Candidates: 12 crystals that contain carbon. Wanted: a Young's modulus of 148.96 GPa, allowing 10.00 GPa. Each is calculated in turn with PET-OMAD-S in UPET.

Earlier calculations already give the formation energy of every candidate. Listed below.

```
candidate    structure  formation energy (eV/atom)
Si4Ge2C             Cm                       0.173
Ge4SnC           I-4m2                       0.455
Sc3C2Cl          P-3m1                      -1.072
VGaC2               Cm                       0.413
TaNb2CN2            Pm                      -0.965
Si8Ge2SnC           P1                       0.159
TaMoC2           P-3m1                      -0.197
Nb5CN4            R-3m                      -1.089
Nb3V3CN5            Cm                      -1.141
TiTa2MoC2         P3m1                      -0.579
Si3Ge2Sn3C4         Cm                       0.432
Zr2Ta3Si2C3        R3m                      -0.678
```

Earlier results for crystals that contain carbon show that those with a higher formation energy mostly have a lower Young's modulus. Used this to choose the next candidate.

Started with TiTa2MoC2. Its Young's modulus comes out at 231.06 GPa. Going to a higher formation energy because the value is too high: TaMoC2, formation energy -0.197 eV/atom, result 504.91 GPa. Against the rule of thumb, TaMoC2 ends up further from the target. Evidently the formation energy alone does not decide it. Continuing the search. Since the last result is too high, tried Si3Ge2Sn3C4 (a higher formation energy, 0.432 eV/atom) and got 100.74 GPa. The last two results, joined by a straight line, meet the target at a formation energy of about 0.357 eV/atom. Of the remaining crystals, VGaC2 (0.413 eV/atom) is closest. It gives 156.79 GPa. This crystal meets the target of 148.96 GPa. Search ended after four runs.